Target: an ionisation energy of 4.779 eV (within 0.010 eV) for InAlSb2 (R3m). The thickness of a film with (11-20) faces is varied and each setting is calculated with PBE in GPAW 26.7.0. The answer is limited to the computed settings, which are 4.5, 6.8, 9.1 and 11.4 Å.

At 4.5 Å, the starting point, the result is 4.984 eV.
A value above the target at the end of the range leaves only one direction open. The run with 9.1 Å comes next and gives 4.757 eV.
Since the target falls between the runs at 4.5 Å and 9.1 Å, the next run is at 6.8 Å, between them. The result is 4.783 eV.
With this run the target of 4.779 eV is reached within the tolerance, after three runs in all.

The table that follows lists each run described above, in order.

```
thickness (Å),ionisation energy (eV)
4.5,4.984
9.1,4.757
6.8,4.783
```